Setting the lattice parameter c of Na2NbCuO4 (P-6m2) by varying the pressure

The lattice parameter c of Na2NbCuO4 (P-6m2) depends on the pressure. Runs with PBE in VASP are used to find where it comes to 9.811 Å, within 0.040 Å. Runs can only be done at 0, 1.5, 3 and 6 GPa. Nothing in between is available.

A first run at 0 GPa gives a value of 10.484 Å. We know that pressure usually shortens the lattice parameters. With the value so far too high, the next setting to try is 1.5 GPa. It gives 10.265 Å. A straight line through the two latest runs crosses the target at about 4.6 GPa. The run at 6 GPa, nearest to this, gives 9.783 Å. The target of 9.811 Å is met within the tolerance, and the search finishes after three runs.